My target is a maximum zone-centre phonon frequency without LO shift of 366 cm⁻¹ for AlInAsP (R3m), with a tolerance of 1 cm⁻¹. I vary the biaxial strain in the (0001) plane and calculate each setting with PBEsol in VASP. I have set up calculations at 0, +1, +2 and +3 % only. Settings between these values are not possible.

At 0 % I get 377 cm⁻¹.

Since the first value, taken at one end of the available settings, was too high, the remaining candidates all lie on a single side. Next comes +1 %, and it gives 365 cm⁻¹.

With that, the target of 366 cm⁻¹ is met within the tolerance, after two runs in total.

From interpolation between the runs, I put the exact point for 366 cm⁻¹ at about +0.92 %.